For TaVC2 (P4/mmm), the work function should be 3.82 eV, within 0.01 eV. Which thickness of a film with (110) faces gives this? PBEsol calculations in GPAW are used to find out. We can run the calculation at 4.3, 6.5, 8.6 and 10.8 Å only.

The first run is at 10.8 Å. It gives 3.94 eV. The first run sat at an end of the range. Its value was too high. So only the settings on one side are left. We try 6.5 Å next and get 3.82 eV. This meets the target 3.82 eV. No further runs are needed.